Which of 14 films with (11-20) faces has an electron affinity of 4.12 eV, within 0.07 eV? Candidates are calculated one by one with PBE in GPAW.

Below, the band gap of each candidate, taken from earlier calculations.

\begin{tabular}{lrrr}
\hline
candidate & crystal structure & film & band gap (eV) \\
\hline
InCuSeS(11-20) & P3m1 & 6.0 Å & 0.376 \\
RbAsF6(11-20) & R-3 & 3.9 Å & 5.378 \\
MgSiN2(11-20) & P3m1 & 4.7 Å & 1.521 \\
CdGe2Te3(11-20) & – & 13 Å, Cd at the surface & 0.465 \\
CdHgTeSe(11-20) & P3m1 & 9.1 Å & 1.141 \\
ZnHg2SeS2(11-20) & P3m1 & 10.4 Å & 0.801 \\
MgZn3Se2S2(11-20) & P3m1 & 10.0 Å & 2.175 \\
Al2TeC(11-20) & R3m & 5.5 Å & 0.193 \\
SiGe2Sn(11-20) & P3m1 & 4.2 Å, H-capped & 2.391 \\
PbClF(11-20) & P6\_3/mmc & 6.4 Å & 3.345 \\
GaAs(11-20) & wurtzite & 6.1 Å & 0.915 \\
Mg2ZnCdS4(11-20) & P3m1 & 10.1 Å & 2.455 \\
Ga2AsP(11-20) & R3m & 11.8 Å & 1.095 \\
GaCuTe2(11-20) & R-3m & 4.0 Å & 1.315 \\
\hline
\end{tabular}

In earlier results on films with (11-20) faces, band gaps and electron affinities mostly move in opposite directions: a larger band gap, a smaller electron affinity. That guides the choice.

A first run on PbClF(11-20) returns an electron affinity of 2.87 eV. Below target, so Al2TeC(11-20) is chosen for its smaller band gap of 0.193 eV. It yields 4.16 eV. The search ends here, after two runs. This crystal is the one sought.